Rh3Pb2S2 (R-3m): choice of biaxial strain in the (0001) plane for a target density of states near the Fermi level

This entry looks for the biaxial strain in the (0001) plane at which Rh3Pb2S2 (R-3m) has a density of states near the Fermi level of 0.50 states/eV per atom, within 0.01 states/eV per atom. The runs use r2SCAN in the unnamed plane-wave code. Runs are available only at -1.6, -0.8, 0, +0.8 and +1.6 %.

First run: 0.53 states/eV per atom at 0 %. This is too high. One run does not show which way to go, so a second run is made at -0.8 %. It gives 0.50 states/eV per atom. This is within the tolerance of the target. The search ends.